## Dependence of the band gap of TaTlCu2S4 (Ama2) on biaxial strain in the (001) plane

The question is at which biaxial strain in the (001) plane the band gap of TaTlCu2S4 (Ama2) comes to 1.62 eV to within 0.02 eV. It is answered by calculations with PBEsol in VASP 6.6.1. The protocol allows calculations at -2.4, -1.2, 0, +1.2 and +2.4 % and at no intermediate or further settings.

An initial run at +1.2 % returns 1.71 eV. The result lies above the target. A single run cannot indicate the direction of change, so a second is made at -1.2 %, returning 1.52 eV. The last two runs, joined by a straight line, place the target at about +0.1 %. At 0 %, the nearest setting available, the result is 1.63 eV. That lies within the tolerance, and no further runs are needed.